Goal: among 15 crystals of space group P3m1, one with a mean nearest-neighbour distance of 2.397 Å, within 0.030 Å. Candidates run one by one with PBE in VASP. Known mean atomic mass of the candidates:

```json
[
  {"candidate": "HgSiBiN", "mean atomic mass (u)": 112.9},
  {"candidate": "LaYSc2O6", "mean atomic mass (u)": 41.4},
  {"candidate": "GeSn2Pb4C", "mean atomic mass (u)": 143.9},
  {"candidate": "Cd5HgTe3S3", "mean atomic mass (u)": 103.5},
  {"candidate": "LaNdO3", "mean atomic mass (u)": 66.2},
  {"candidate": "Al3Ga2BAs6", "mean atomic mass (u)": 56.7},
  {"candidate": "VWCO", "mean atomic mass (u)": 65.7},
  {"candidate": "AlGa5Sb3N3", "mean atomic mass (u)": 65.2},
  {"candidate": "TiW4CN4", "mean atomic mass (u)": 85.1},
  {"candidate": "AlGaPN", "mean atomic mass (u)": 35.4},
  {"candidate": "AlIn2Sb3", "mean atomic mass (u)": 103.7},
  {"candidate": "TiNbCrN3", "mean atomic mass (u)": 39.1},
  {"candidate": "Hg6TeSe5", "mean atomic mass (u)": 143.8},
  {"candidate": "Hg6TeSe2S3", "mean atomic mass (u)": 132.1},
  {"candidate": "Na2AuBr2Cl", "mean atomic mass (u)": 73.0}
]
```

Among crystals of space group P3m1, a higher mean atomic mass has mostly gone with a larger mean nearest-neighbour distance in earlier results. The choice follows this.

AlIn2Sb3 first: 2.781 Å. To bring the result down, AlGa5Sb3N3 was tried, having a lower mean atomic mass of 65.2 u. It gives 2.357 Å. By a straight line through the last two points, the target lies near 68.8 u in mean atomic mass. LaNdO3 (66.2 u) is nearest and gives 2.398 Å. 2.398 Å for LaNdO3 meets the target of 2.397 Å, after three runs.